Search over share of Pb replaced by Bi for a set maximum gap near the Fermi level in PbSe (rock salt)

LAK calculations in VASP are used to find the share of Pb replaced by Bi that gives PbSe (rock salt) a maximum gap near the Fermi level of 0.52 eV. A result within 0.03 eV counts as a match. Runs are available only at 0, 6.25, 12.5 and 25 %.

Starting at 0 % gives a value of 1.16 eV. The search began at the end of the range. That first value was too high. So the remaining settings all lie on one side. Next comes 12.5 %, which gives 0.79 eV. The next setting comes from a straight line through the last two runs, which gives about 21.6 %. The nearest available choice is 25 %. The run there gives 0.52 eV. The search ends here, after three runs. The result is within the tolerance.